Screening of crystals that contain indium for a prescribed elastic constant C12

The search covers 14 crystals that contain indium, with a target elastic constant C12 of 26.0 GPa and a tolerance of 4.0 GPa. Calculations are made with PBE in VASP, one candidate at a time. The table below lists the formation energy of every candidate, as obtained in earlier calculations.

| candidate | formation energy (eV/atom) |
|---|---|
| InAgSn (half-Heusler) | 0.10 |
| Ga2In3P5 (I-4m2) | -0.28 |
| In4Sb3P (P-43m) | -0.12 |
| NaInSe (P4/mmm) | -0.47 |
| GaInSb2 (P3m1) | -0.11 |
| Sc4InN5 (I4/m) | -1.44 |
| AlInAs2 (P3m1) | -0.33 |
| ScInSe3 (P6_3/mmc) | -0.96 |
| NaInS (P4/mmm) | -0.48 |
| Li2InPt (F-43m) | -0.58 |
| ScAlInN3 (P-3m1) | -0.84 |
| YScInN3 (P-3m1) | -1.08 |
| AlIn3O6 (R3) | -1.88 |
| YSc2InN4 (I-4m2) | -1.25 |

Among crystals that contain indium, a higher formation energy has mostly been found together with a lower elastic constant C12 in earlier calculations, and the search is guided accordingly.

For YScInN3, the first candidate, the elastic constant C12 comes out as 97.9 GPa.

Since the value is too high, GaInSb2 is calculated next for its higher formation energy of -0.11 eV/atom. The result is 26.7 GPa.

The crystal sought is thus identified after two runs.